**Setting the minimum direct gap of HfTiAs2Br2 (single layer) by biaxial strain in its plane**

Target: a minimum direct gap of 1.51 eV for HfTiAs2Br2 (single layer), to within 0.01 eV, by varying the biaxial strain in its plane. Calculations were done with PBE in FLEUR. Only 0, +1, +2 and +4 % can be used as settings for the runs.

A first calculation at +1 % yields 1.37 eV. This falls short of the target. To find the direction, a second run at +4 % was needed, and it gives 1.51 eV. That meets the tolerance, and the search finishes after two runs.